This entry records a search among 9 nitrogen-doped crystals for a change in volume per atom of −1.3 %, within 0.1 %. I run GFN1-xTB in tblite 0.8.0 for one candidate at a time. For reference, here is the distance to the site's neighbours of every candidate from earlier calculations.

```
candidate,crystal structure,defect,mean distance to neighbours (Å)
SiC5,P3m1,"N-doped, +0.75% biaxial strain in the (0001) plane, cell of 54 atoms",1.824
Al2AsP,P3m1,"N-doped, cell of 48 atoms",2.092
Si3Ge2C,P3m1,"N-doped, +2.25% biaxial strain in the (0001) plane, cell of 24 atoms",1.693
VC,rock salt,"N-doped, cell of 32 atoms",2.058
TaW2MoS8,P-6m2,"N-doped, cell of 36 atoms",1.995
RuO2,Pa-3,"N-doped, cell of 48 atoms",1.915
WMo3S8,Pmm2,"N-doped, cell of 24 atoms",1.998
Al2Ga2As3P,P-4m2,"N-doped, cell of 32 atoms",2.058
TiC,rock salt,"N-doped, cell of 32 atoms",2.139
```

I rely on a trend seen in earlier results for nitrogen-doped crystals: those with a larger distance to the site's neighbours mostly have a smaller change in volume per atom.

1. The first candidate is N-doped SiC5, and its change in volume per atom comes out as −0.1 %.
2. The result is too high. Next is N-doped WMo3S8, whose distance to the site's neighbours is larger at 1.998 Å, and it gives −1.3 %.

So this is the one, found after two runs.